To find the pressure giving AlB3N4 (Pmm2) a lattice parameter b of 5.92 Å (tolerance 0.04 Å), a series of PBE+D3(BJ) calculations was carried out in Quantum ESPRESSO. Results can only be obtained for 0, 2, 4 and 8 GPa.

The first run, at 2 GPa, gives 6.10 Å. At this stage the result is too high. It is known that pressure usually shortens the lattice parameters, so the search moved to 8 GPa, which gave 5.64 Å. A straight line through the last two runs reaches the target at about 4.3 GPa. The nearest available setting is 4 GPa, which gives 5.91 Å. The target is met at 4 GPa, where the value is 5.91 Å. The search took three runs.